The aim was a volume per atom of 36.29 Å³ for CsInCl4 (P4_2/nmc), to within 0.07 Å³, by adjusting the biaxial strain in the (001) plane. The calculations used PBEsol in VASP 6.6.1. No settings other than -2.25, -1.5, -0.75 and 0 % can be used for the runs.

At 0 %, the calculation gives 37.64 Å³. At this point the result is too high. It is known that stretching a crystal usually gives it more volume, so the search moves to -1.5 %. This gives 36.76 Å³. A straight line through the last two runs reaches the target at about -2.30 %. The nearest available setting is -2.25 %, which gave 36.33 Å³. This agrees with 36.29 Å³ within the tolerance, so no further runs are needed.